# Band gap of AlInAsP (P3m1) as a function of share of P replaced by Sb

Search for the share of P replaced by Sb that brings the band gap of AlInAsP (P3m1) to 0.325 eV, within 0.030 eV. The values are calculated with PBE in VASP 6.6.1. The set of possible settings is fixed. It consists of 0, 33.3, 66.7 and 100 %.

The search begins at 100 %, with a result of 0.000 eV. A value that is too low at an end setting leaves one direction open. The search takes that direction. 66.7 % gives 0.328 eV. The target was 0.325 eV. This result is within the tolerance, so the search ends. By interpolation, the value would be exactly 0.325 eV at about 67.0 %.